Share of Si replaced by Hf as a control parameter for the volume per atom of SiO2 (P4_2/mnm)

For SiO2 (P4_2/mnm), the share of Si replaced by Hf is varied until the volume per atom comes within 0.20 Å³ of 9.05 Å³, with each setting calculated in GPAW at the PBEsol level. The available settings are limited to 0, 25, 50, 75 and 100 %, and no runs are possible at other values.

Starting at 75 %, the first result is 11.34 Å³.

As the value exceeds the target and the direction of change is not yet known, a further run at 25 % is carried out. It yields 9.16 Å³. This is within the tolerance around the target of 9.05 Å³, and the search is ended after two runs.